To find the biaxial strain in the (001) plane giving Mo4Te2Se3S3 (Pm) a density of 6.56 g/cm³ (tolerance 0.02 g/cm³), a series of PET-MAD-S 1.6+D3(BJ) calculations was run in UPET 0.3.1. Permitted settings for the runs: -3, -2, -1 and 0 %.

A first calculation at 0 % yields 6.50 g/cm³.

The last value is too low. Because stretching a crystal usually lowers its density, the search moves to −1 %. The result there is 6.60 g/cm³.

The search ends without a match. Between the adjacent settings −1 % and 0 % the result crosses the target of 6.56 g/cm³, yet both results lie outside the tolerance. Best result: 6.60 g/cm³, at −1 %. Estimated setting for 6.56 g/cm³ by linear interpolation: about −0.6 %.